**Share of Al replaced by Si needed for a given lattice parameter c in Al2Ru (Fddd)**

At what share of Al replaced by Si is the lattice parameter c of Al2Ru (Fddd) equal to 8.769 Å, within 0.004 Å? PET-MAD-S 1.6 calculations in UPET give the answer. Calculations can be done at 0, 3.12, 6.25 and 25 % and at no other setting.

Starting at 6.25 % gives 8.748 Å. Too low. One point gives no direction, so the next run is at 3.12 %, with 8.758 Å. The step helped but not enough. Going further, to 0 %, gives 8.769 Å. This is within the tolerance of the target, so the search ends.

All runs described above are collected here in the order of execution.

<table>
<tr><th>share replaced (%)</th><th>c (Å)</th></tr>
<tr><td>6.25</td><td>8.748</td></tr>
<tr><td>3.12</td><td>8.758</td></tr>
<tr><td>0</td><td>8.769</td></tr>
</table>